# Setting the Fermi velocity of NbN (NiAs type): a search over pressure

Search over pressure for NbN (NiAs type). Goal: Fermi velocity 4.789 ×10⁵ m/s ± 0.020 ×10⁵ m/s. Each run uses r2SCAN in VASP. Runs are available only at 0, 5, 10, 15 and 20 GPa.

Run 1 at 10 GPa yields 4.590 ×10⁵ m/s.
Too low. With one run the direction is unknown, so a second run is made at 20 GPa: 4.792 ×10⁵ m/s.
The result lies within tolerance. Total: two runs.